We determine the biaxial strain in the (111) plane at which the volume per atom of FeSi (P2_13) reaches 10.92 Å³ within 0.02 Å³, using PBE calculations in Quantum ESPRESSO 7.5. Calculations are available only at the following settings: -0.5, 0, +0.5 and +1 %.

The first setting, 0 %, yields 10.97 Å³. The current value is too high. Since stretching a crystal usually gives it more volume, the next run uses -0.5 % and gives 10.89 Å³. No setting meets the tolerance. The target of 10.92 Å³ lies between the results for -0.5 % and 0 %, which are neighbouring settings, but neither result is close enough. The closest is -0.5 %, at 10.89 Å³. Linear interpolation between the two places the target at about -0.31 %.